We seek the pressure at which the lattice parameter a of Ge (diamond) comes to 5.64 Å, within 0.01 Å. Each run is a calculation with PBE in GPAW. The available runs are limited to 0, 1.5, 3, 4.5 and 6 GPa.

The first run, at 3 GPa, gives 5.68 Å.

At this stage the value is too high. Because pressure usually shortens the lattice parameters, the search moves to 6 GPa. The result is 5.61 Å.

The last two runs define a straight line. It meets the target at roughly 4.7 GPa, so the next run is at 4.5 GPa. The value is 5.64 Å.

The result falls within the tolerance around the target. The search is complete after three runs.